## Finding the biaxial strain in its plane that gives WMoO6 (single layer) the wanted film height

At which biaxial strain in its plane does the film height of WMoO6 (single layer) reach 6.18 Å, within 0.02 Å? To answer this, we ran PBE calculations in CP2K. We only have calculations at 0, +1.5, +3 and +4.5 %, so those are the settings to choose from.

The search begins at 0 %, with a result of 6.43 Å.

An extreme setting was tried first. The value there is too high. Only one direction is left open. Setting +1.5 % is run next. It yields 6.32 Å.

The last two points, joined by a straight line, hit the target at about +3.4 %. At +3 %, the nearest setting on offer, the result is 6.21 Å.

That moved toward the target but fell short, so we continue to +4.5 % and get 6.12 Å.

No setting hits the target of 6.18 Å. The results for +3 % and +4.5 %, which are neighbours, lie on either side of it, but neither is within the tolerance. The closer of the two is +3 %, with 6.21 Å. A straight line between the two results reaches the target at about +3.5 %.